Calculations with LDA, performed in GPAW, are used to locate the biaxial strain in the (001) plane at which SnSiO4 (Cmmm) has a band gap of 2.995 eV, within 0.030 eV. Calculations are available only at the following settings: -3, -2, -1 and 0 %.

A first calculation at 0 % yields 2.487 eV.

With the extreme setting of the first run giving too low a result, every remaining candidate lay on a single side of it. Of these, -2 % was tried next, and the calculation returned 2.836 eV.

A straight line through the last two runs reaches the target at about -2.9 %. The nearest available setting is -3 %, which gives 3.011 eV.

This meets the target within the tolerance, and three runs were needed in all.